We sought the crystal among 11 crystals that contain gallium whose mean nearest-neighbour distance is 2.03 Å, within 0.02 Å. The mean nearest-neighbour distance was calculated for one candidate at a time with MACE-MPA-0 in MACE.

For all candidates, the mean atomic mass is known in advance, as listed below.

| candidate | structure | mean atomic mass (u) |
|---|---|---|
| GaInAsP | Ima2 | 73 |
| GaNi5P | P4/mmm | 56 |
| GaIn3Sb2P2 | Amm2 | 90 |
| TaNb3Ga4O16 | I-42m | 41 |
| GaB3P4 | P-43m | 28 |
| AlGaIn2As4 | P3m1 | 78 |
| GaAgSO | R3m | 56 |
| Ga7AsP6 | Imm2 | 53 |
| GaIn5As6 | Pmm2 | 91 |
| Zr2Ga | I4/mcm | 84 |
| ScGa2InN4 | P-42m | 44 |

Earlier results for crystals that contain gallium show that those with a higher mean atomic mass mostly have a larger mean nearest-neighbour distance. This trend guides the choice of candidates. GaNi5P was calculated first and gave a mean nearest-neighbour distance of 2.33 Å. Since the value was above the target, we chose a crystal with a lower mean atomic mass. The choice was GaB3P4, at 28 u, which gave 2.04 Å. It is therefore the crystal that was looked for. The search required two runs.